Search over share of Ti replaced by Nb for a specified shear modulus of Ti3TaAl8 (Cm)

Using PET-OMAD-S in UPET, runs on Ti3TaAl8 (Cm) are made at several values of share of Ti replaced by Nb until the shear modulus comes to 74.1 GPa, within 0.4 GPa. The accessible settings are limited to 0, 33.3, 66.7 and 100 %, and the answer is therefore confined to these values.

The series began at 100 %, with a result of 65.9 GPa.
Because the first run was made at the extreme setting and its result was too low, the search can proceed in one direction only. The run at 66.7 % followed and gave 69.6 GPa.
According to a linear estimate based on the last two runs, the target lies at about 26 %. The nearest possible setting is 33.3 %, and it gave 72.3 GPa.
A straight line through the last two runs reaches the target at about 11 %. The nearest available setting, 0 %, gave 73.9 GPa.
The result agrees with the target of 74.1 GPa within the tolerance, so no further runs are needed. The search took four runs.